### Which of the crystals of two elements meets the maximum zone-centre phonon frequency without LO shift requirement

Among 11 crystals of two elements, the task is to find one with a maximum zone-centre phonon frequency without LO shift of 907 cm⁻¹, within 30 cm⁻¹. The maximum zone-centre phonon frequency without LO shift is calculated with r2SCAN+D3(BJ) in the unnamed plane-wave code, one candidate at a time. Previous calculations provide the volume per atom for all candidates, summarised here.

```
candidate         volume per atom (Å³)
Sb2S3 (Pnma)                     24.60
HC2 (P2_1/c)                      9.45
CdP2 (Pna2_1)                    22.97
AuBr (I4_1/amd)                  27.97
GeO2 (Pbcn)                       9.06
SnS2 (CdI2 type)                 23.01
Ge3N4 (P6_3/m)                   12.24
TiO2 (P4_2/mnm)                  10.32
MgI2 (CdI2 type)                 34.38
SiTe2 (Ibam)                     34.71
SnS2 (Ibam)                      29.16
```

The selection is guided by a trend seen in earlier results for crystals of two elements: a larger volume per atom mostly comes with a lower maximum zone-centre phonon frequency without LO shift.

1. The first candidate is Sb2S3, and its maximum zone-centre phonon frequency without LO shift comes out at 345 cm⁻¹.
2. Since the value is too low, the next choice is CdP2, with a smaller volume per atom of 22.97 Å³. The result is 471 cm⁻¹.
3. The result is below the target. We therefore move to a crystal with a smaller volume per atom, namely Ge3N4 (12.24 Å³), which gives 925 cm⁻¹.

This is the crystal the search was looking for.